## Finding a crystal with a chosen minimum direct gap among crystals with the wurtzite structure

Using SIESTA with WC, we calculate the minimum direct gap of one candidate at a time until one of the 11 crystals with the wurtzite structure comes within 0.1 eV of 3.8 eV.

Before starting, it helps to look at what is already known. The mean nearest-neighbour distance of each candidate has been calculated before and is given below.

```json
[
  {"candidate": "SiC", "mean nearest-neighbour distance (Å)": 1.8928},
  {"candidate": "AlP", "mean nearest-neighbour distance (Å)": 2.3782},
  {"candidate": "BP", "mean nearest-neighbour distance (Å)": 1.9679},
  {"candidate": "AlN", "mean nearest-neighbour distance (Å)": 1.8960},
  {"candidate": "CdS", "mean nearest-neighbour distance (Å)": 2.5131},
  {"candidate": "InP", "mean nearest-neighbour distance (Å)": 2.5603},
  {"candidate": "MgS", "mean nearest-neighbour distance (Å)": 2.4644},
  {"candidate": "GaN", "mean nearest-neighbour distance (Å)": 1.9556},
  {"candidate": "ZnO", "mean nearest-neighbour distance (Å)": 1.9752},
  {"candidate": "LiCl", "mean nearest-neighbour distance (Å)": 2.3873},
  {"candidate": "AlSb", "mean nearest-neighbour distance (Å)": 2.6778}
]
```

We can use what is known about crystals with the wurtzite structure. In earlier results, those with a larger mean nearest-neighbour distance mostly had a smaller minimum direct gap, and we choose the next candidate accordingly.

The search starts at AlSb, and the minimum direct gap we obtain is 1.0 eV. To bring the result up, we pick a crystal with a smaller mean nearest-neighbour distance, namely ZnO at 1.9752 Å. The calculation gives 0.9 eV. Here the rule of thumb fails: ZnO takes us further from the target. The mean nearest-neighbour distance alone does not decide the result, but we continue. We fell short, so next comes SiC, whose mean nearest-neighbour distance of 1.8928 Å is smaller. Its result is 3.8 eV. This result agrees with 3.8 eV within the tolerance, and the search ends with this crystal after three runs.